Question: which thickness of a film with (110) faces gives Y4TaN5 (I4) a density of states near the Fermi level of 0.39 states/eV per atom, to within 0.01 states/eV per atom? Runs with the unnamed plane-wave code at the r2SCAN level settle it. We can run at 5.3, 10.5, 15.8 and 21.1 Å and at no other setting.

A first calculation at 5.3 Å yields 0.51 states/eV per atom. Since the first run was already at an end of the range and came out too high, all remaining settings lie on one side. 15.8 Å is next and gives 0.36 states/eV per atom. With the target between the values at 5.3 Å and 15.8 Å, a run at 10.5 Å follows, giving 0.39 states/eV per atom. That matches 0.39 states/eV per atom within tolerance, so the search stops here, after three runs.